This search concerns ZnGeO3 (R3c). We want the biaxial strain in the (0001) plane at which its minimum direct gap is 1.468 eV, within 0.020 eV. All runs use PBE in GPAW. Structure relaxation was a separate step. It used another method, PBEsol. The available settings are -2, -1, 0, +1 and +2 %. No other values can be used.

Run 1 is at 0 %. We get 1.678 eV.

The value is too high. We do not yet know the direction. A second run at +1 % gives 1.584 eV.

From the last two runs, a straight line points to about +2.2 %. We use +2 %, the nearest available setting. The result is 1.477 eV.

This lies within the tolerance. The search took three runs.